Calculations with PBEsol in VASP 6.6.1 were made for one candidate after another, to find among 12 crystals that contain tin one with a density of 3.097 g/cm³ within 0.300 g/cm³. The table below gave the known mean atomic mass of each candidate.

| candidate | mean atomic mass (u) |
|---|---|
| ZnAg2SnTe4 (I-42m) | 113.8 |
| GeSnSeS (Amm2) | 75.6 |
| HfAu2Sn (Heusler) | 172.8 |
| InAg3Au3Sn (P-6m2) | 143.5 |
| SnO2 (P6_3/mmc) | 50.2 |
| CoSn (CsCl type) | 88.8 |
| HfSnO4 (P2_1/c) | 60.2 |
| Ba3SrSn2O8 (Amm2) | 61.8 |
| GeSnSb2Te3Se2 (Cm) | 108.4 |
| Nb2SnC (P6_3/mmc) | 79.1 |
| Sn2Sb2O7 (P2_1/c) | 53.9 |
| Ag2PdSn (Heusler) | 110.2 |

Earlier results for crystals that contain tin had shown that those with a higher mean atomic mass mostly had a higher density. This guided the choice of candidates.

Calculation began with Nb2SnC, whose density came out at 8.461 g/cm³.

A result that high called for a lower mean atomic mass. The next candidate, SnO2, with a mean atomic mass of 50.2 u, gave 2.893 g/cm³.

The result matched the target of 3.097 g/cm³ within the tolerance, so this crystal was the one sought.